The lattice parameter a of Pd3Se2 (R32) should come to 6.332 Å, within 0.007 Å. The question is which pressure achieves this. Runs with PBEsol in the unnamed plane-wave code are used to find out. Only 0, 2.5, 5, 7.5 and 10 GPa can be used. Other settings are not available for runs.

The opening run uses 2.5 GPa. It yields 6.350 Å.

The value so far is too high. It is known that pressure usually shortens the lattice parameters. The next setting is therefore 5 GPa. It gives 6.315 Å.

The search ends without a match. The results for 2.5 GPa and 5 GPa bracket 6.332 Å. No setting lies between them. Neither is close enough. The best is 5 GPa, which gives 6.315 Å. A line through both results crosses the target near 3.8 GPa.